In this example, the question is which of 8 crystals that contain silver has a maximum zone-centre phonon frequency without LO shift of 620 cm⁻¹, within 7 cm⁻¹. We calculate the maximum zone-centre phonon frequency without LO shift for one candidate at a time, using PET-OMat-S in UPET 0.3.1. The table below collects the volume per atom for all candidates, known from earlier calculations.

| candidate | volume per atom (Å³) |
|---|---|
| V2GaAgO6 (P4/mmm) | 11.1 |
| Ag2Se (I4/mmm) | 22.3 |
| AlCo5Ag6 (P3m1) | 14.9 |
| In2Ag2Bi (P3m1) | 25.6 |
| NaYInAg (P4mm) | 25.5 |
| CuAgSnBi (Pmm2) | 23.1 |
| InNi3AgBi (P-6m2) | 16.4 |
| Al3NiAg2 (P4/mmm) | 15.1 |

Among crystals that contain silver, those with a larger volume per atom have mostly shown a lower maximum zone-centre phonon frequency without LO shift in earlier results. That rule guides the choice here.

As a first try, Al3NiAg2 gives 309 cm⁻¹. That falls short, so the next candidate is V2GaAgO6, with a smaller volume per atom of 11.1 Å³. Its result is 621 cm⁻¹. This crystal matches the target, which ends the search after two runs.